Finding the number of layers that gives ZrSe2 (CdI2 type) a chosen band gap

For ZrSe2 (CdI2 type), we search for the number of layers that brings the band gap to 0.869 eV, allowing a deviation of 0.010 eV. All runs use HSE06 in VASP. Before these calculations, the structures were relaxed with a different method, PBE+D3(BJ). Only the following settings are available for runs: 1, 2, 3 and 4 layers.

At 2 layers, the starting point, the result is 0.952 eV. This is too high, and one run cannot tell us which way to go. A second run at 4 layers gives 0.870 eV. We have reached the target of 0.869 eV within the tolerance, which ends the search.